Which of 9 crystals of three elements has a minimum direct gap of 5.2 eV, within 0.1 eV? The minimum direct gap is calculated with mBEEF in VASP 6.6.1, one candidate at a time. For each candidate, the table lists the formation energy obtained in earlier calculations.

| candidate | structure | formation energy (eV/atom) |
|---|---|---|
| ZrSiO4 | F-43m | −3.35 |
| NaLi2Sb | Heusler | −0.66 |
| YAgO2 | R-3m | −2.58 |
| TiSiO4 | F-43m | −3.20 |
| Mg4ClF7 | Pm | −3.48 |
| Al2CO | P-4m2 | −1.47 |
| LaGaO3 | cubic perovskite | −2.90 |
| HfSiO4 | F-43m | −3.39 |
| MgZnS2 | I-42d | −1.26 |

For crystals of three elements, earlier results suggest that a higher formation energy usually comes with a smaller minimum direct gap, so the choice follows that trend. The first candidate is TiSiO4. Its minimum direct gap comes out as 4.9 eV. Since the value falls short of the target, we turn to a crystal with a lower formation energy, Mg4ClF7 (−3.48 eV/atom). Its result is 5.4 eV. The last value is too high. Choosing a higher formation energy leads to ZrSiO4, with a formation energy of −3.35 eV/atom, which gives 5.2 eV. The search ends with ZrSiO4, which gives 5.2 eV, close enough to 5.2 eV. This took three runs.